### Looking for a target change in volume per atom among sodium-doped crystals that contain oxygen

Here's the question. We have 10 sodium-doped crystals that contain oxygen. Which one has a change in volume per atom of 1.39 %, within 0.10 %? We calculate the change in volume per atom with r2SCAN in VASP, one candidate at a time. Here is what earlier calculations give for the distance to the site's neighbours of each candidate.

| candidate | crystal structure | defect | mean distance to neighbours (Å) |
|---|---|---|---|
| KBrO3 | R3m | Na-doped, cell of 35 atoms | 2.879 |
| Sr3Sc2O6 | I4/mmm | Na-doped, cell of 33 atoms | 2.665 |
| KLaTi2O6 | P4/mmm | Na-doped, cell of 40 atoms | 2.812 |
| Ag3SO4F | P-43m | Na-doped, cell of 36 atoms | 2.384 |
| ZrO2 | P4_2/nmc | Na-doped, cell of 24 atoms | 2.383 |
| IrO2 | P4_2/mnm | Na-doped, cell of 24 atoms | 2.123 |
| KNO3 | R3m | Na-doped, cell of 35 atoms | 2.674 |
| K3NbO8 | I-42m | Na-doped, cell of 48 atoms | 2.685 |
| K2CaC2O6 | R-3m | Na-doped, cell of 44 atoms | 2.901 |
| MgO | rock salt | Na-doped, cell of 32 atoms | 2.210 |

Earlier results on sodium-doped crystals that contain oxygen tell us something. Distances to the site's neighbours and changes in volume per atom mostly move in opposite directions there. A larger distance to the site's neighbours points to a smaller change in volume per atom. That guides the search.

Let's begin with Na-doped K3NbO8. We get -1.74 %. The value is too low, so we move to a smaller distance to the site's neighbours. We take Na-doped IrO2 (2.123 Å) and get 1.36 %. Good. This is the crystal we wanted.